# Finding the pressure that gives LaZn2 (Imma) a chosen lattice parameter c

The question here is at which pressure the lattice parameter c of LaZn2 (Imma) reaches 7.1968 Å, within 0.0300 Å. We answer it with r2SCAN calculations in VASP. The settings we can run are 0, 2, 4 and 6 GPa, and those are the only ones available to us.

A first run at 6 GPa gives 6.8010 Å. Here the physics tells us where to go: pressure usually shortens the lattice parameters. Our value is too low, so we step to 4 GPa and get 6.9496 Å. Putting a straight line through the last two results puts the target at roughly 0.7 GPa. The closest setting is 0 GPa, and there we get 7.4176 Å. A straight line through the last two runs reaches the target at about 1.9 GPa. The nearest setting we can use is 2 GPa, and it gives 7.1845 Å. This is close enough to 7.1968 Å, and we can stop after four runs.

Every run mentioned so far appears in the table below, earliest first.

| pressure (GPa) | c (Å) |
|---|---|
| 6 | 6.8010 |
| 4 | 6.9496 |
| 0 | 7.4176 |
| 2 | 7.1845 |